This search covers 10 crystals of space group R-3m. The target is an elastic constant C33 of 51 GPa, with a tolerance of 10 GPa, and I calculate the candidates singly with PET-MAD-S 1.6 in UPET 0.3.1.

Earlier calculations already provide the mean nearest-neighbour distance of each candidate. I list these values here.

```
candidate   mean nearest-neighbour distance (Å)
RuMoN2                                     2.15
CdAu4                                      2.91
Zr2Hf2C3N                                  2.30
Zr3Ge3N8                                   2.05
Zn4GaAgOs2                                 2.61
ZrHfH4                                     2.05
Ge2SeS                                     2.75
Sr2PBr                                     3.09
Ta2Nb3C5                                   2.24
NbGaS4                                     2.55
```

Earlier results for crystals of space group R-3m show that those with a larger mean nearest-neighbour distance mostly have a lower elastic constant C33, and I used this to guide my choice. I started with Zr3Ge3N8. Its elastic constant C33 comes out as 394 GPa. The value is above the target. I therefore chose CdAu4, with its larger mean nearest-neighbour distance of 2.91 Å, and got 149 GPa. Above target, so the next candidate is Sr2PBr, with a larger mean nearest-neighbour distance of 3.09 Å. It gives 46 GPa. This is the crystal I was looking for, so the search ends after three runs.